In this search, the setting that changes is the biaxial strain in the (100) plane, and the goal is an in-plane stress of -3.672 GPa for TaVO4 (Cmmm), within 0.500 GPa. All runs use PET-OMat-S in UPET. Only the following settings can be computed: -1, -0.5, +0.5 and +1 %.

The first run, at -1 %, gives -5.128 GPa. With the current result too low, physics offers a clear hint: more stretching needs more tensile stress. Following that hint, the search moves to +0.5 %, which gives 2.422 GPa.

The last two points, joined by a straight line, suggest about -0.71 %. So the next run is at -0.5 %, the nearest setting, with a result of -2.476 GPa. The target of -3.672 GPa falls in the gap between two neighbouring settings, -1 % and -0.5 %. Both results stay outside the tolerance, so no setting qualifies. The best available is -0.5 %, giving -2.476 GPa, while a straight-line estimate between the two points to about -0.73 %.

A summary of all these runs, in the order in which they were made, is given in the table.

```
strain (%)  in-plane stress (GPa)
-1                         -5.128
0.5                         2.422
-0.5                       -2.476
```